At which biaxial strain in the (001) plane does the mean nearest-neighbour distance of Ba2TiSnO6 (P4/mmm) reach 2.1908 Å, within 0.0007 Å? We answer this with PET-OMat-S calculations in UPET 0.3.1. Keep in mind that runs can be done at -1, -0.5, 0, +0.5 and +1 % and nowhere in between.

The first run, at 0 %, gives 2.1926 Å. The current value is too high. Since stretching a crystal usually moves its atoms apart, we choose -1 %, and the result is 2.1856 Å. Now the target is enclosed by the runs at -1 % and 0 %. Between them we pick -0.5 %, which gives 2.1891 Å. The target 2.1908 Å falls between the results of the neighbouring settings -0.5 % and 0 %. Both are outside the tolerance, so no setting succeeds. The nearest is -0.5 % with 2.1891 Å, and a line through both results crosses the target at roughly -0.26 %.